This study seeks the strain along [001] under uniaxial stress that brings the density of CdSnSe2 (P4/mmm) to 6.790 g/cm³, within 0.010 g/cm³, by means of PET-OMAD-S calculations with UPET. In the present work, only the settings -2.4, -1.2, 0, +1.2 and +2.4 % were accessible to calculation.

A first calculation is made at 0 %, giving 6.692 g/cm³. The value obtained so far is too low. Since stretching a crystal usually lowers its density, the next run used -2.4 %, which gave 6.789 g/cm³. This value lies within the tolerance, and the search therefore ends after two runs.